In this exercise we ask at which strain along [100] under uniaxial stress the volume per atom of Cu3AsSe4 (I-42m) reaches 21.326 Å³, within 0.010 Å³. We answer the question with PET-MAD-S 1.6 calculations in UPET. The calculations in this exercise can only be run at the following settings: -1.5, 0, +1.5 and +3 %.

A first run at 0 % gives a value of 21.400 Å³. Our current result is too high, and we know that stretching a crystal usually gives it more volume. This tells us which side of the range to search, and the next run, with -1.5 %, gives 21.333 Å³. This meets the target of 21.326 Å³ within the tolerance, and the search is complete.